Among 9 crystals of space group P3m1, a crystal is sought whose Fermi velocity is 3.37 ×10⁵ m/s ± 0.10 ×10⁵ m/s. Candidates are calculated one by one with revPBE in GPAW. Before the calculations reported here, each structure was relaxed using PBE. Known mean atomic mass of the candidates:

| candidate | mean atomic mass (u) |
|---|---|
| GaAuSe2 | 106.2 |
| NbVN2 | 43.0 |
| GeSnPb2 | 151.4 |
| Co2AgRu | 81.7 |
| Co2AgIr | 104.5 |
| TaSiC2 | 58.3 |
| Mo2GeSn | 95.8 |
| ScInBiN | 95.7 |
| InAuSn | 143.5 |

Among crystals of space group P3m1, a higher mean atomic mass has in earlier results mostly gone with a higher Fermi velocity. The choice of candidates follows this rule. Run 1: GeSnPb2, 6.23 ×10⁵ m/s. Since the value lies above the target, GaAuSe2 is chosen for its lower mean atomic mass of 106.2 u. It yields 3.62 ×10⁵ m/s. From a straight line through the two latest results, the mean atomic mass sought is about 101.9 u, so Co2AgIr, whose mean atomic mass of 104.5 u is nearest among those remaining, is calculated next. It gives 3.36 ×10⁵ m/s. This is the crystal sought. The search is complete after three runs.